Which of 13 crystals of space group Imma has a Young's modulus of 89.79 GPa, to within 9.00 GPa? To answer this, the Young's modulus is calculated for individual candidates in turn, using PBEsol in VASP 6.6.1. For each candidate, the formation energy is already known from previous calculations and is listed below.

| candidate | formation energy (eV/atom) |
|---|---|
| K2Mg2SbAs | -0.627 |
| AlInO3 | -2.334 |
| K2Li2TeS | -1.136 |
| YAlO3 | -3.448 |
| AlGaH6 | 0.101 |
| K2Mg2SbP | -0.607 |
| Si2Sn | 0.250 |
| Si2C | 0.375 |
| SnSO | -0.979 |
| MgGaInO4 | -2.081 |
| HfSnS4 | -0.955 |
| ZrHfSi2S2 | -1.295 |
| MgAl2O4 | -3.047 |

Within crystals of space group Imma, earlier results show a lower Young's modulus for most of those with a higher formation energy. This serves as a guide in choosing among the candidates.

The search begins with MgGaInO4. Its Young's modulus is calculated as 176.00 GPa. To lower the result, the next crystal has a higher formation energy: SnSO, at -0.979 eV/atom. Its calculation gives 94.09 GPa. The search is therefore complete, with this crystal as the result after two runs.